### Mn2Zn2SbAs (P4mm): choice of biaxial strain in the (001) plane for a target mean nearest-neighbour distance

For Mn2Zn2SbAs (P4mm), the biaxial strain in the (001) plane is varied until the mean nearest-neighbour distance comes within 0.003 Å of 2.585 Å. All runs use PBEsol in VASP. The choice of setting is limited to 0, +0.8, +1.6 and +2.4 %.

The first calculation is done at 0 %. It gives 2.568 Å. The last result was too low. The choice of the next setting follows from the fact that stretching a crystal usually moves its atoms apart. That setting is +0.8 %. It yields 2.586 Å. The result meets the target within the tolerance. No further runs are needed.